For YInN2 (Cm), the biaxial strain in the (010) plane is sought at which the band gap equals 0.746 eV, within 0.020 eV. Calculations with PBEsol, carried out in VASP 6.6.1, provide the answer. The available settings are restricted to 0, +1.2, +2.4 and +3.6 %, and no intermediate values can be computed.

A first calculation at 0 % yields 1.175 eV. The search began at a setting at the edge of the range, where the value proved too high. This leaves settings on a single side, of which +2.4 % comes next. Its result is 0.918 eV. Drawing a straight line through the two most recent results, one expects the target at roughly +4.0 %. At +3.6 %, the nearest setting to this, the value is 0.754 eV. The deviation from the target is within the tolerance, and the search ends here.